**Tuning the volume per atom of Al2FeNi (Heusler) through the share of Ni replaced by Co**

The question was what share of Ni replaced by Co brings the volume per atom of Al2FeNi (Heusler) to 11.89 Å³, give or take 0.01 Å³. I searched for the answer with PBE in the unnamed plane-wave code. I can't choose the setting freely. The runs can be done at 0, 25, 50, 75 and 100 % and at no other values.

My first run, at 75 %, gave 11.72 Å³.

This was too low. To see which way the value moves, I ran 100 % as well and got 11.69 Å³.

Wrong direction. On the other side, at 25 %, I got 11.82 Å³.

That moved toward the target, though not enough. I continued to 0 % and got 11.88 Å³.

That falls within the tolerance, so I did not need further runs. It took four runs in all.